For Ba2TiSnO6 (Fm-3m), which biaxial strain in the (001) plane brings the minimum optical phonon frequency to 98.78 cm⁻¹? We accept a result within 2.00 cm⁻¹. Calculations are done with PBEsol, using VASP. The available settings are -2.25, -1.5, -0.75 and 0 %. No other values can be run.

At −2.25 %, the first run gives 83.91 cm⁻¹. As the first run was made at an end of the range and fell short, there is just one direction left to explore. Trying −0.75 % gives 112.28 cm⁻¹.

Draw a straight line through the last two points. It hits the target near −1.46 %. The next run is at −1.5 % and gives 100.09 cm⁻¹. The tolerance is met, and no further run is needed.

Below are all the runs from above. They appear in the order in which they were made.

| strain (%) | min. optical phonon at Γ (cm⁻¹) |
|---|---|
| −2.25 | 83.91 |
| −0.75 | 112.28 |
| −1.5 | 100.09 |